To identify the biaxial strain in the (0001) plane giving a density of 8.16 g/cm³ (tolerance 0.02 g/cm³) for LaCo5 (P6/mmm), we performed SevenNet-l3i5 calculations in SevenNet at several settings. Runs are available at -2, -1, 0, +1 and +2 % and at no other settings.

A calculation at 0 % gives a value of 8.25 g/cm³. Given that stretching a crystal usually lowers its density, and that the value found so far is too high, the search continues at +2 %. The result there is 8.07 g/cm³. From the last two runs, a linear estimate puts the target at approximately +1.0 %. At +1 %, the closest available setting, the value is 8.16 g/cm³. With the target of 8.16 g/cm³ now matched within the tolerance, the search ends after three runs.